Calculations with SevenNet-0 in SevenNet were used to determine at which strain along [110] under uniaxial stress the volume per atom of KAg2AsO4 (I-42m) comes to 16.242 Å³, within 0.005 Å³. Runs are available at -1.5, 0, +1.5 and +3 % and at no other settings, which means the setting in question can only be one of these.

The search begins at +3 %, where the result is 16.314 Å³. It is known that stretching a crystal usually gives it more volume. With the current value too high, this pointed the search toward +1.5 %, and the run there gave 16.283 Å³. From a straight line through the last two runs, the target should be reached at about −0.5 %. The next run is therefore made at 0 %, the nearest setting available, and gives 16.256 Å³. Since the step was in the right direction yet too small, the next setting, −1.5 %, lies further on. It gives 16.233 Å³. The settings −1.5 % and 0 % sit next to each other and their results enclose 16.242 Å³, but both fall outside the tolerance. Of the two, −1.5 % comes closest, at 16.233 Å³. A straight line drawn between the results meets the target at roughly −0.9 %.